A search over the strain along [001] under uniaxial stress for a target transverse strain of LaN (rock salt)

The aim is to find the strain along [001] under uniaxial stress at which the transverse strain of LaN (rock salt) equals −0.624 % to within 0.070 %. I use PBEsol calculations carried out with Quantum ESPRESSO. Calculations were feasible at -2.4, -1.2, +1.2 and +2.4 % and at no other setting.

The initial run at −2.4 % gives a value of 0.734 %. At this point my result was too high. It is known that a crystal that is stretched in one direction usually shrinks across it, so the next setting I chose was −1.2 %, and it yielded 0.356 %.

From a linear estimate based on the last two runs, I expect the target near +1.9 %. I run the closest available setting, +2.4 %, and obtain −0.619 %. This matches the target of −0.624 % within the tolerance, so I stopped the search after three runs.